Goal: among 16 crystals of three elements, find one with an effective hole mass of 1.4 mₑ within 0.1 mₑ. The effective hole mass is computed with PW91 in VASP for one candidate after another. All structures used here had already been relaxed with PBE.

From earlier calculations I already have the band gap of every candidate. They are listed here.

| candidate | band gap (eV) |
|---|---|
| Cd2Sb2O7 (C2/m) | 0.8 |
| ZrSn3S8 (R-3m) | 0.7 |
| Ga2CS (R3m) | 0.9 |
| AlCuS2 (I-42d) | 1.7 |
| CdHg5S6 (C2) | 1.3 |
| Ag3SbS3 (R3c) | 0.9 |
| Si4SnC5 (R3m) | 1.1 |
| MgNiO2 (Fd-3m) | 1.0 |
| Al3InO6 (Cm) | 3.1 |
| La3ScO6 (R3) | 4.0 |
| NaBiTe2 (P3m1) | 1.0 |
| YTaO4 (P2_1) | 3.1 |
| TiSn3S8 (R-3m) | 0.5 |
| SrSnO2 (R3m) | 1.9 |
| Cd2P2O7 (C2/m) | 2.9 |
| HfSiO4 (P2_1/c) | 3.1 |

Among crystals of three elements, a larger band gap has mostly gone with a larger effective hole mass in earlier results, so I chose the next candidate on that basis.

Starting with YTaO4, I obtain an effective hole mass of 1.9 mₑ.

Above the target, so next comes Cd2P2O7, whose band gap is smaller at 2.9 eV. It gives 1.6 mₑ.

Since the result is above the target, I picked a crystal with a smaller band gap: SrSnO2, at 1.9 eV. It gives 1.4 mₑ.

The result meets the target value 1.4 mₑ, so this is the crystal I was looking for.